It is asked which of 11 crystals of four elements has a band gap of 3.82 eV, within 0.10 eV. The band gap is calculated with HSE06 in Quantum ESPRESSO for one candidate at a time. The crystal structures had been relaxed beforehand with PBEsol. The candidates are listed below together with their mean atomic mass, which is already known.

```
candidate   structure  mean atomic mass (u)
NaLiNb2O6          R3                 31.17
Zr2HfTiO8        C222                 44.73
NaLiTa2O6          R3                 48.78
LiAg2BrCl2       P3m1                 62.25
ZrTiSi2O8          Pm                 26.94
Ba2CaWO6        Fm-3m                 59.46
K2ZnC2O6         R-3m                 23.96
ZrTiSi2O8          P1                 26.94
YScTa2O8           P2                 51.98
BaSr5H3N3        P31m                 51.71
LiZnPS4           I-4                 33.08
```

Among crystals of four elements, earlier results indicate that the band gap is mostly smaller where the mean atomic mass is higher. The candidates are selected with this in mind.

1. The calculation is first performed for ZrTiSi2O8 (P1), yielding a band gap of 5.97 eV.
2. To lower the result, a crystal with a higher mean atomic mass is required, and YScTa2O8, with 51.98 u, is selected. It gives 5.87 eV.
3. The value is too high. The next candidate is therefore LiAg2BrCl2, whose mean atomic mass is higher, at 62.25 u, and for which 3.10 eV is obtained.
4. A straight line through the last two results places the target at a mean atomic mass of about 59.58 u. Of the candidates left, Ba2CaWO6 comes nearest, with 59.46 u, and it gives 3.87 eV.

This crystal meets the target of 3.82 eV within the tolerance and is thus the one that was sought. The search required four runs.